# Searching chlorine-doped crystals for a target substitution energy

This search targets a substitution energy of 4.70 eV (within 0.20 eV) among 12 chlorine-doped crystals. I calculate candidates one by one with PET-OMAD-S in UPET. The distance to the site's neighbours of each candidate is known from earlier calculations and is listed in the table below.

| candidate | crystal structure | defect | mean distance to neighbours (Å) |
|---|---|---|---|
| ZnHgS2 | P6_3mc | Cl-doped, cell of 32 atoms | 2.74 |
| Mg2Zn3Te5 | R3m | Cl-doped, cell of 40 atoms | 2.76 |
| Cu2S | I4_1/amd | Cl-doped, +0.75% biaxial strain in the (001) plane, cell of 24 atoms | 2.36 |
| TaNbW2S8 | – | Cl-doped, sheet, cell of 36 atoms | 2.48 |
| TaSeS | – | Cl-doped, sheet, cell of 36 atoms | 2.65 |
| Ge4Te2SeS | Pm | Cl-doped, cell of 32 atoms | 3.02 |
| Zn2TeSe | P-4m2 | Cl-doped, cell of 32 atoms | 2.66 |
| KMo3Se3 | P6_3/m | Cl-doped, cell of 28 atoms | 2.60 |
| Zr3TiN4 | P4/mmm | Cl-doped, cell of 32 atoms | 2.46 |
| Sc2SeO2 | I4/mmm | Cl-doped, cell of 25 atoms | 3.31 |
| WMoN2 | P6_3/mmc | Cl-doped, cell of 32 atoms | 2.35 |
| Zn2SeS | P-4m2 | Cl-doped, cell of 32 atoms | 2.58 |

I guide the selection by a trend seen in earlier results for chlorine-doped crystals: a larger distance to the site's neighbours mostly comes with a lower substitution energy. For the first candidate, Cl-doped Ge4Te2SeS, the calculation gives 0.06 eV. The result falls short of the target. I therefore choose Cl-doped Cu2S, whose distance to the site's neighbours is smaller at 2.36 Å, and obtain 0.90 eV. With the result below the target, I move to Cl-doped WMoN2, whose distance to the site's neighbours of 2.35 Å is smaller. The calculation gives 4.56 eV. The value agrees with 4.70 eV within the tolerance, so this crystal is the answer to the search.